## Selecting from crystals that contain gallium by minimum direct gap

Using Quantum ESPRESSO 7.5 with PBE, we screen 9 crystals that contain gallium one by one for a minimum direct gap of 1.40 eV within 0.10 eV.

The table gives the known mean atomic mass of every candidate.

```
candidate   structure  mean atomic mass (u)
K2NaGaP2         Ibam                 38.81
Al2GaIn2P5         Cm                 50.82
LuYGa2O6        I-42m                 49.93
AlGa3O6            R3                 33.21
Ga2O3           P-3m1                 37.49
Al2GaN3            Cm                 27.62
ScGa5N6          P3m1                 39.80
GaPO4          P3_121                 27.45
LuAlGaInO6         Cm                 48.25
```

The choice is guided by earlier results for crystals that contain gallium: those with a higher mean atomic mass mostly have a smaller minimum direct gap.

For Ga2O3, the first candidate, the minimum direct gap is 2.59 eV.

To lower the result, the next candidate has a higher mean atomic mass: LuAlGaInO6 at 48.25 u, yielding 2.33 eV.

Too high. A higher mean atomic mass is needed, so Al2GaIn2P5 (mean atomic mass 50.82 u) is calculated, giving 1.44 eV.

This crystal meets the target of 1.40 eV, ending the search after three runs.